## Tuning the mean nearest-neighbour distance of GaN (wurtzite) by share of Ga replaced by Al

We looked for the share of Ga replaced by Al at which the mean nearest-neighbour distance of GaN (wurtzite) comes to 1.9018 Å, allowing a tolerance of 0.0020 Å. Each run used PBE in Quantum ESPRESSO. Calculations are available only at the following settings: 0, 16.7, 50, 83.3 and 100 %.

The first run, at 50 %, gives 1.9177 Å. Too high so far, and one point is not enough to choose a direction. The second run, at 100 %, gives 1.9024 Å. The search is finished: the result lies within the tolerance, reached in two runs.